Candidate by candidate, GFN1-xTB calculations in tblite test 12 crystals that contain copper for a minimum direct gap within 0.060 eV of 2.239 eV. From earlier calculations, the volume per atom of each candidate is known. The values are as follows.

| candidate | volume per atom (Å³) |
|---|---|
| Cu5AgI6 (Pm) | 30.636 |
| CuBr (zinc blende) | 24.501 |
| CuCl (CsCl type) | 15.654 |
| CuAgBr2 (R3m) | 27.720 |
| CuBr (wurtzite) | 24.532 |
| Cu2IBr (Pmc2_1) | 27.165 |
| Cu2ICl (R-3m) | 20.520 |
| CuI (wurtzite) | 29.722 |
| Cu2BrCl (P3m1) | 22.617 |
| CuCl (zinc blende) | 20.885 |
| CuAg3Br4 (R-3m) | 23.710 |
| Cu3BrCl2 (Immm) | 17.750 |

Earlier results for crystals that contain copper show that those with a larger volume per atom mostly have a larger minimum direct gap as well. This trend guides the choice of candidates. The first candidate is CuI, and its minimum direct gap comes out at 2.697 eV. That is too high, so we pick a crystal with a smaller volume per atom: Cu2IBr, with 27.165 Å³. It gives 2.411 eV. A straight line through the last two results puts the target at a volume per atom of about 25.627 Å³. Of the remaining candidates, CuBr (wurtzite) comes nearest with 24.532 Å³, and it gives 2.211 eV. This is the crystal the search is after, found after three runs.